At which thickness of a film with (11-20) faces does the minimum direct gap of MgZnSe2 (P3m1) reach 2.352 eV, within 0.030 eV? I answer this with PBE calculations in VASP. Keep in mind that the calculations cover just 4.1, 6.2, 8.3 and 10.4 Å. Values in between were not computed.

Starting at 10.4 Å, I obtain 2.163 eV. My first run already used a setting at one end of the range, and its value came out too low. That leaves only settings on one side, so I try 6.2 Å next. It gives 2.353 eV. That is close enough to 2.352 eV, and the search ends.